### Matching a required Debye temperature within crystals of space group Pm-3

Which of 12 crystals of space group Pm-3 has a Debye temperature of 300.43 K, to within 7.00 K? Each candidate is calculated in turn with PET-MAD-S 1.6 in UPET.

Previously calculated values of the volume per atom are as follows for each candidate.

| candidate | volume per atom (Å³) |
|---|---|
| Nb6AlIn | 18.18 |
| AlIrMo6 | 15.21 |
| AlGaMo6 | 15.15 |
| IrW7 | 15.84 |
| Nb6BiSb | 18.87 |
| AlMo6Ge | 15.13 |
| Nb6InPb | 19.04 |
| Nb6AlPb | 18.44 |
| Al7Mo | 15.70 |
| PtIrMo6 | 15.41 |
| Nb6AlAs | 17.25 |
| Nb6SnPb | 18.99 |

In earlier results for crystals of space group Pm-3, those with a larger volume per atom have mostly had a lower Debye temperature. This trend, which holds for crystals of space group Pm-3, is used to guide the choice. First, Nb6BiSb is calculated: 359.36 K. The result exceeds the target, so a crystal with a larger volume per atom is needed. Nb6InPb, with 19.04 Å³, gives 290.48 K. Since this lies below the target, the next candidate is Nb6SnPb, with a smaller volume per atom of 18.99 Å³. It gives 305.70 K. This is the crystal being sought, so the search ends here.